### Finding the strain along [100] under uniaxial stress that gives La2MgZrO6 (P2_1/c) a chosen band gap

The band gap of La2MgZrO6 (P2_1/c) should come to 4.219 eV, within 0.004 eV. The question is which strain along [100] under uniaxial stress achieves this. Runs with PBEsol in VASP 6.6.1 are used to find out. Settings are fixed in advance. They are -0.75, 0, +0.75 and +1.5 %, and runs are possible at these only.

The search starts at 0 %. The result is 4.245 eV. The value is above the target. One run does not show which way to go. So a second run is made at +0.75 %, giving 4.218 eV.

That is close enough to 4.219 eV. No further runs are needed. Interpolated between the runs, the value would be exactly 4.219 eV at about +0.722 %.